Which share of Zn replaced by Mg gives ZnO (rock salt) a lattice parameter a of 4.297 Å? A deviation of up to 0.004 Å is accepted. The lattice parameter a is calculated with SevenNet-0 in SevenNet 0.13.0. The choice of setting is limited to 0, 25, 50, 75 and 100 %.

Start at 0 %. This gives 4.335 Å. The result is too high, and the first run sat at the edge of the range. So only one direction is left. Running 25 % gives 4.318 Å. A linear estimate from the last two points gives about 56 %. We run the closest available setting, 50 %, and get 4.299 Å. Close enough to the target of 4.297 Å. The search ends after three runs.

The runs, in the order they were carried out, are collected here.

| share replaced (%) | a (Å) |
|---|---|
| 0 | 4.335 |
| 25 | 4.318 |
| 50 | 4.299 |